Mean nearest-neighbour distance of MgSiN2 (I-42d) as a function of biaxial strain in the (001) plane

For MgSiN2 (I-42d), the biaxial strain in the (001) plane is adjusted until the calculated mean nearest-neighbour distance lies within 0.0009 Å of 1.8381 Å. All runs use PBEsol in Quantum ESPRESSO. The set of permitted settings is restricted to -3.6, -2.4, -1.2 and 0 %.

The first run, at 0 %, gives 1.8401 Å. It is known that stretching a crystal usually moves its atoms apart. With the present value too high, the next run uses −2.4 % and gives 1.8312 Å. Bracket: −2.4 % to 0 %. Next run at −1.2 %: 1.8357 Å. The search ends without a setting within the tolerance. The neighbouring settings −1.2 % and 0 % give results on either side of 1.8381 Å. The nearest result is that of 0 %, 1.8401 Å. A straight line between the two results gives the target at approximately −0.5 %.